Among 12 crystals that contain aluminium, one is sought whose density of states near the Fermi level equals 0.21 states/eV per atom within 0.04 states/eV per atom. Each candidate is calculated in turn with revPBE in Quantum ESPRESSO. Before the search, the mean atomic mass of all candidates is known. The values are given below.

```
candidate           mean atomic mass (u)
AlNi (CsCl type)                   42.84
Zr3Al (Cu3Au type)                 75.16
TiAl (R-3m)                        37.42
La2AlPtSi2 (Imm2)                  92.68
Nb3AlPtMo3 (R3)                    98.58
TaAlB4 (Pmmm)                      41.86
NbAl (R-3m)                        59.94
AlRu (CsCl type)                   64.03
Mg2AlPd (F-43m)                    45.50
NbAlB4 (Pmmm)                      27.19
Al2Ga (I4/mmm)                     41.23
Nb3AlPtW3 (R3)                    131.54
```

Earlier results for crystals that contain aluminium indicate that the mean atomic mass and the density of states near the Fermi level mostly rise together. Candidates with a higher mean atomic mass are therefore expected to have a higher density of states near the Fermi level.

Starting with Nb3AlPtMo3, the search obtains a density of states near the Fermi level of 1.25 states/eV per atom.

Since the result is above the target, a crystal with a lower mean atomic mass is chosen next. This is NbAlB4, whose mean atomic mass is 27.19 u, and its result is 0.22 states/eV per atom.

That result is within the tolerance, so this is the crystal that was sought.